The biaxial strain in the (001) plane is sought at which LiGaCo2O4 (C2/m) has a mean nearest-neighbour distance of 1.949 Å (tolerance 0.001 Å). Runs are done with PBEsol in VASP. Runs can only be made at the following settings: 0, +1, +2 and +3 %.

A first run at 0 % gives a value of 1.934 Å. The result so far is too low, and stretching a crystal usually moves its atoms apart. On that basis the search continues with +2 %, which returns 1.949 Å. That meets the target of 1.949 Å within the set tolerance, so no further runs are needed.